**Tuning the mean nearest-neighbour distance of Hf2Se3S (P3m1) by biaxial strain in the (0001) plane**

Calculations with rev-vdW-DF2, carried out in VASP, are used to find the biaxial strain in the (0001) plane that brings the mean nearest-neighbour distance of Hf2Se3S (P3m1) to 2.615 Å, within 0.001 Å. Runs exist for -3, -2, -1 and 0 % only.

Starting at 0 % yields 2.630 Å. It is known that stretching a crystal usually moves its atoms apart. With the current value too high, the next run uses -2 % and yields 2.615 Å. The search is complete after two runs, since the result lies within the tolerance.